For Al5CoCu3 (P2/m), the pressure is sought at which the lattice parameter a comes to 4.873 Å, within 0.006 Å. Each run is a calculation with SevenNet-0 in SevenNet. The set of settings at which calculations were possible is limited to 0, 2, 4 and 6 GPa.

The starting point is 0 GPa, for which the calculation returns 4.923 Å. The search has so far produced a value that is too high. As pressure usually shortens the lattice parameters, the next run is made at 2 GPa, which returns 4.889 Å. Since the last step fell short, the next run proceeds further in the same direction, to 4 GPa. It gives 4.860 Å. No setting satisfies the requirement. The target, 4.873 Å, falls between the results obtained with the neighbouring settings 2 GPa and 4 GPa, and neither is within the tolerance. Setting 4 GPa comes nearest, with 4.860 Å. Interpolating linearly between the two gives approximately 3.1 GPa.

For reference, the table below lists every run discussed so far, arranged in the order of execution.

| pressure (GPa) | a (Å) |
|---|---|
| 0 | 4.923 |
| 2 | 4.889 |
| 4 | 4.860 |